# Biaxial strain in the (001) plane required for a target mean nearest-neighbour distance in ThAu (Cmcm)

We want to find the biaxial strain in the (001) plane that brings the mean nearest-neighbour distance of ThAu (Cmcm) to 3.0701 Å, within 0.0040 Å. The mean nearest-neighbour distance is calculated with SevenNet-l3i5, using SevenNet. Runs are possible at -3, -1.5, 0, +1.5 and +3 % and at no other setting.

At 0 %, the first calculation gives 3.0581 Å.

The value is too low, and a single run does not indicate the direction. A second run at -1.5 % therefore follows, and it gives 3.0777 Å. The search ends without a setting inside the tolerance. Settings -1.5 % and 0 % are neighbours, and their results bracket 3.0701 Å without either falling within range. Of the two, -1.5 % comes closest with 3.0777 Å. Interpolating linearly between them puts the target at about -0.9 %.